# Screening crystals of space group Cmcm for a wanted band gap

This search goes through 16 crystals of space group Cmcm to find one with a band gap of 3.0 eV, within 0.2 eV. The band gap is calculated for one candidate at a time, using r2SCAN in the unnamed plane-wave code.

Here is the formation energy of each candidate, taken from earlier calculations.

| candidate | formation energy (eV/atom) |
|---|---|
| HfGe | -0.670 |
| ZnGe2O5 | -1.685 |
| ThCoSn4 | -0.204 |
| NiC | 0.585 |
| Th3In5 | -0.494 |
| AuSn | -0.080 |
| Rb2PbO3 | -1.349 |
| BaSr2O3 | -2.823 |
| HfSi2 | -0.562 |
| ThKCuS3 | -1.715 |
| CaSeO4 | -1.811 |
| NbB | -0.853 |
| TlCdI3 | -0.872 |
| SrO2 | -2.039 |
| SrMgO2 | -2.865 |
| BaNiO2 | -2.063 |

In earlier results for crystals of space group Cmcm, the crystals with a smaller band gap were mostly the ones with a higher formation energy, so we use the formation energy to guide the search.

The first candidate is Th3In5, and its band gap comes out as 0.0 eV.

To bring the value up, we choose a crystal with a lower formation energy, namely BaNiO2 (-2.063 eV/atom). The result is 0.8 eV.

Since that falls short, we go for a lower formation energy. SrMgO2, with a formation energy of -2.865 eV/atom, gives 4.4 eV.

Drawing a straight line through the last two points, the target should be near a formation energy of -2.553 eV/atom. We take BaSr2O3 (-2.823 eV/atom), the nearest one left, and get 3.2 eV.

This one is close enough to 3.0 eV: BaSr2O3 gives 3.2 eV. That makes four runs altogether.